Which of 8 crystals of four elements has a minimum direct gap of 3.772 eV, within 0.100 eV? The minimum direct gap is calculated with HSE06 in VASP, one candidate at a time. Below is the mean nearest-neighbour distance of each candidate, taken from earlier calculations.

| candidate | structure | mean nearest-neighbour distance (Å) |
|---|---|---|
| LaY2Sc3O9 | Cm | 2.13 |
| BaCaSn2O6 | P4/mmm | 2.20 |
| LiAlCd2Te4 | I-42m | 2.70 |
| AlGaAu2Se4 | I-4 | 2.46 |
| Al4GaAs3P2 | I-4m2 | 2.41 |
| AlGaAg2Se4 | I-4 | 2.47 |
| CuSiAsS | R3m | 2.22 |
| AlHgNO | Pmma | 1.86 |

Among crystals of four elements, a larger mean nearest-neighbour distance has mostly gone with a smaller minimum direct gap in earlier results. The search uses this to pick the next candidate.

Al4GaAs3P2 comes first and gives a minimum direct gap of 2.304 eV. The target lies above this value, so BaCaSn2O6, at a smaller mean nearest-neighbour distance of 2.20 Å, is calculated next: 3.132 eV. A straight line through the last two results puts the target at a mean nearest-neighbour distance of about 2.04 Å. LaY2Sc3O9 comes nearest among those left, at 2.13 Å, and gives 5.033 eV. Expected range for the mean nearest-neighbour distance: 2.13 Å to 2.20 Å, from the results so far and the search rule. Target: 3.772 eV. No untried candidate falls inside this range. Nearest computed value: 3.132 eV, for BaCaSn2O6.